# Selection of crystals that contain gallium by band gap

For 11 crystals that contain gallium, the band gap is calculated successively with mBJ in VASP until one is found with a value of 1.16 eV, within 0.05 eV. The atomic positions and cell shapes were taken from earlier relaxations carried out with r2SCAN.

For all candidates, the mean atomic mass is available beforehand and appears in the table that follows.

```
candidate,mean atomic mass (u)
Al2Ga2PN3 (Pm),33.3
Al3Ga3In2N8 (Pm),39.5
Ga3AlAs4 (Amm2),67.0
ScGa2In3N6 (C2/m),51.1
GaAlAs2 (I-42d),61.6
GaInSe2 (I4/mcm),85.6
Ga2AsP (Pmn2_1),61.3
Al3GaIn2Sb6 (Cm),92.6
V2GaInO8 (P2),34.5
MgZn2GaInO6 (Pm),39.6
AlGaIn2As4 (P-42m),78.3
```

Prior results for crystals that contain gallium suggest that the band gap is mostly smaller where the mean atomic mass is higher, and the search makes use of this relation.

1. The initial candidate, ScGa2In3N6, gives a value of 2.10 eV.
2. Because this value is above the target, the next calculation concerns AlGaIn2As4, whose mean atomic mass is higher, at 78.3 u. It returns 1.17 eV.

This crystal thus satisfies the condition of the search, which ends here.